Screening crystals that contain zinc by density

Among 11 crystals that contain zinc, we seek one with a density of 4.3 g/cm³ within 0.1 g/cm³. The calculations use PET-MAD-S 1.6 as implemented in UPET, one candidate at a time. The mean atomic mass is already known for every candidate, as listed below.

```json
[
  {"candidate": "Zn2CdS3", "structure": "R3", "mean atomic mass (u)": 56.6},
  {"candidate": "Zn3CdTeSe2S", "structure": "Pmm2", "mean atomic mass (u)": 78.3},
  {"candidate": "ZnSiP2", "structure": "P-4m2", "mean atomic mass (u)": 38.9},
  {"candidate": "TiZn2Pd", "structure": "Heusler", "mean atomic mass (u)": 71.3},
  {"candidate": "Zn3Be2Te3Se2", "structure": "R3m", "mean atomic mass (u)": 75.5},
  {"candidate": "BaSrZn2N2F2", "structure": "P4mm", "mean atomic mass (u)": 52.7},
  {"candidate": "MgZnSiSnN4", "structure": "I-4", "mean atomic mass (u)": 36.6},
  {"candidate": "SrZn2Sb2", "structure": "P-3m1", "mean atomic mass (u)": 92.4},
  {"candidate": "Mg4Zn2CdHgS8", "structure": "Cm", "mean atomic mass (u)": 49.8},
  {"candidate": "Zn4Se3S", "structure": "Cm", "mean atomic mass (u)": 66.3},
  {"candidate": "ZnAu2SnSe3S", "structure": "Cm", "mean atomic mass (u)": 105.9}
]
```

In earlier results for crystals that contain zinc, a higher mean atomic mass usually accompanies a higher density. Candidates are chosen with this in mind.

ZnAu2SnSe3S is calculated first. The result is 7.0 g/cm³. The value lies above the target, so we move to a lower mean atomic mass. Zn2CdS3 has 56.6 u and gives 4.4 g/cm³. It matches 4.3 g/cm³ within the tolerance. The search ends after two runs.